# Searching among crystals of two elements for a crystal with a chosen Debye temperature

The aim is to find which of 14 crystals of two elements has a Debye temperature of 941.94 K, within 30.00 K, calculating one candidate at a time with optPBE-vdW in VASP 6.6.1.

Each candidate comes with a known mean atomic mass, listed here.

```
candidate        mean atomic mass (u)
BaO (rock salt)                  76.7
SrO (rock salt)                  51.8
Ge3C (P-4m2)                     57.5
PbO (rock salt)                 111.6
VN (rock salt)                   32.5
MnIn2 (P4/mmm)                   94.9
MnAl2 (P4/mmm)                   36.3
CdO (rock salt)                  64.2
Mn2Al (I4/mmm)                   45.6
MnGa2 (P4/mmm)                   64.8
CO (rock salt)                   14.0
CaO (rock salt)                  28.0
MgO (rock salt)                  20.2
TiN (rock salt)                  30.9
```

Guiding the choice is a rule from earlier results for crystals of two elements: as mean atomic mass rises, Debye temperature mostly falls.

The search begins with MnIn2, which gives 263.65 K.

The value lies below the target. A candidate with a lower mean atomic mass is needed. MgO, at 20.2 u, gives 922.05 K.

With 922.05 K, MgO meets the target after two runs.